I looked for an electron affinity of 1.4 eV, within 0.1 eV, among 10 films with (110) faces. Each candidate was calculated in turn, using HSE06@PBE in GPAW 26.7.0. Before these runs, the structures were relaxed with a different method, PBE. Here is the band gap of each candidate from earlier calculations.

\begin{tabular}{lrrr}
\hline
candidate & crystal structure & film & band gap (eV) \\
\hline
GeSe2(110) & I-42d & 10.7 Å & 2.3 \\
Li2O(110) & antifluorite & 4.9 Å & 4.4 \\
CaO(110) & rock salt & 5.1 Å & 2.8 \\
SnPbO2(110) & Imma & 3.9 Å & 2.2 \\
SnSiO4(110) & I4\_1/amd & 11.6 Å & 3.4 \\
Al2Ga2PN3(110) & Fmm2 & 7.2 Å & 1.2 \\
LiGaO2(110) & P4/mmm & 8.5 Å & 2.2 \\
Al2O3(110) & C2/m & 8.6 Å & 4.9 \\
SiS2(110) & I-42d & 12.0 Å & 3.6 \\
LiSi2N3(110) & Cmc2\_1 & 13.8 Å & 5.0 \\
\hline
\end{tabular}

Earlier results help here. For films with (110) faces, those with a larger band gap mostly show a smaller electron affinity. So the band gap guides the search. First up was SnPbO2(110). The result was 3.3 eV. That is too high, so I picked a crystal with a larger band gap: SiS2(110), at 3.6 eV. It gave 3.9 eV. That didn't follow the rule. The result for SiS2(110) moved away from the target, so more than band gap matters here. I kept going. Since the value is too high, the search moves to a larger band gap: LiSi2N3(110) (5.0 eV), giving 1.4 eV. That matches 1.4 eV within the tolerance. This is the one. It took three runs.